The aim is the biaxial strain in the (10-10) plane that brings the mean nearest-neighbour distance of CoPtSeO (R3m) to 2.0401 Å within 0.0020 Å. The calculations use PBE in VASP 6.6.1. Calculations are available only at -3.6, -2.4, -1.2 and 0 %.

At 0 %, the first calculation yields 2.0748 Å.

The value so far is too high. Since stretching a crystal usually moves its atoms apart, the next run used −1.2 %, which gave 2.0624 Å.

A straight line through the two most recent points meets the target near −3.4 %. The run at −3.6 %, the nearest possible setting, yields 2.0392 Å.

The result meets the target of 2.0401 Å within the tolerance, ending the search after three runs.

All runs are collected in the table below, in the order of execution.

| strain (%) | mean nearest-neighbour distance (Å) |
|---|---|
| 0 | 2.0748 |
| −1.2 | 2.0624 |
| −3.6 | 2.0392 |